Here's a search for the biaxial strain in the (001) plane at which Si2GeO6 (C2) has a band gap of 4.585 eV (tolerance 0.006 eV). All runs are PBE, done in GPAW 26.7.0. We can only run at 0, +0.8, +1.6 and +2.4 %, which means the closest match among those is the best we can report.

At +0.8 %, the first calculation comes out at 4.569 eV. That falls short of the target. To find the direction, the second run is at +2.4 %, giving 4.503 eV. Wrong direction. Going to the other side, at 0 %, gives 4.600 eV. That's where the search stops, with no setting inside the tolerance. The target, 4.585 eV, lies between what 0 % and +0.8 % give, and those two are neighbours. 0 % is the closer of the pair at 4.600 eV, and linear interpolation puts the crossing near +0.39 %.